**On finding a specified shear modulus among crystals of three elements**

Calculations with PBEsol in CP2K 2026.2 are used to find, among 10 crystals of three elements, one with a shear modulus of 17.13 GPa within 4.00 GPa. Each calculation treats a single candidate. Earlier calculations provide the volume per atom for all candidates. These values are collected below.

| candidate | structure | volume per atom (Å³) |
|---|---|---|
| V2FeW | Heusler | 12.84 |
| WSnO5 | Cc | 12.18 |
| CsSrBr3 | cubic perovskite | 41.53 |
| CaAuAs | half-Heusler | 22.99 |
| Ba3GaO | Pm-3m | 32.02 |
| Al3InO6 | R-3 | 10.65 |
| Hg2As3I | C2/c | 26.96 |
| TiSiC2 | P3m1 | 11.55 |
| TaCoSi | half-Heusler | 14.45 |
| ScAuO2 | R-3m | 13.61 |

Within crystals of three elements, those with a larger volume per atom have in earlier results mostly shown a lower shear modulus. The next candidate is chosen with this in mind. The first candidate is TiSiC2, whose shear modulus comes out as 78.76 GPa. This is too high, so a crystal with a larger volume per atom is taken next: Hg2As3I, with a volume per atom of 26.96 Å³. It gives 18.08 GPa. At 18.08 GPa, the value for Hg2As3I lies within the tolerance, which concludes the search after two runs.